### Which share of P replaced by As gives LiZnP (half-Heusler) the band gap we want?

For LiZnP (half-Heusler), the aim is a band gap of 0.77 eV, within 0.04 eV. The question is what share of P replaced by As gets there, and PBE calculations in Quantum ESPRESSO 7.5 answer it. Not every setting is open to calculation. Runs can be carried out at 0, 25, 50, 75 and 100 % only.

Starting at 50 %, the calculation gives 0.97 eV. This lies above the target. A second run at 0 % is needed to find the direction, and it gives 1.34 eV.

Going by a straight line through the last two runs, the target should be near 77 %. The nearest setting, 75 %, produces 0.75 eV. This lands close enough to the target of 0.77 eV, and the search stops there.

Here are all of those runs side by side, in the order in which they were carried out.

| share replaced (%) | band gap (eV) |
|---|---|
| 50 | 0.97 |
| 0 | 1.34 |
| 75 | 0.75 |